**Setting the band gap of Ge2SiN4 (Cc) by adjusting the biaxial strain in the (100) plane**

This page records a search for the biaxial strain in the (100) plane at which the band gap of Ge2SiN4 (Cc) comes to 2.71 eV, with a tolerance of 0.02 eV. All runs use LDA in SIESTA 5.4.2. Before these calculations, all structures had been relaxed using PBEsol. The set of possible runs is fixed: -1.5, 0, +1.5 and +3 %.

We start at 0 %, which gives 2.64 eV.
The value is too low, but one run alone does not tell us which way to move. A second run at +3 % gives 2.09 eV.
The last step went the wrong way, so the next run is at -1.5 %, on the other side. It gives 2.70 eV.
That is close enough to the target of 2.71 eV, and the search stops after three runs.